**Finding among crystals that contain sulfur a crystal with a target minimum direct gap**

We searched among 12 crystals that contain sulfur for one with a minimum direct gap of 2.0 eV, within 0.1 eV, calculating the minimum direct gap of one candidate at a time with LDA in GPAW 26.7.0. All crystal structures had been relaxed beforehand with r2SCAN. For every candidate, the mean atomic mass had been known beforehand. The table below gave it.

```
candidate    structure  mean atomic mass (u)
KMg2InS4         I-42m                  41.3
Ag3PS4           I-42m                  60.4
Pb4SeS3           C2/m                 125.5
Mg2Cd4Se3S3       P3m1                  69.3
Zn3CdTeSeS2         Cm                  72.4
Sr2SnS4           Ama2                  60.3
GaInAg2S4        I-42m                  66.1
Sn4Se5S3            Cm                  80.5
HfBeAg2S4        I-42m                  66.4
BaCaSO            Cmcm                  56.4
Y4MgZnS8         F-43m                  50.1
Tl2SnAs2S6         P-3                  79.1
```

Among crystals that contain sulfur, earlier results showed that the minimum direct gap was mostly smaller where the mean atomic mass was higher. The search followed this trend.

For the first candidate, Y4MgZnS8, the calculation gave 1.0 eV.

The last value fell short of the target, so KMg2InS4, with its lower mean atomic mass of 41.3 u, was calculated next, giving 2.1 eV.

The result was within the tolerance of the target, which identified this crystal as the one sought.